This search targets an in-plane stress of 1.53 GPa (within 0.20 GPa) for Cu5AgPt2 (Cmmm) by varying the biaxial strain in the (010) plane. All runs use PBEsol in VASP. The settings available to me were -1.5, -0.75, +0.75 and +1.5 %, and I have no results in between.

My first run, at −1.5 %, gives −2.53 GPa.

At this point my result was too low. It is known that more stretching needs more tensile stress, so the next setting I chose was +0.75 %, and it yielded 1.14 GPa.

I continue in the same direction to +1.5 %, as the previous step was too short. It gives 2.17 GPa.

No setting met the target. The target of 1.53 GPa lies between the results for +0.75 % and +1.5 %, which are neighbouring settings, but neither result is within the tolerance. The closest is +0.75 %, with 1.14 GPa. A linear interpolation between the two suggests the target would be reached at about +1.03 %.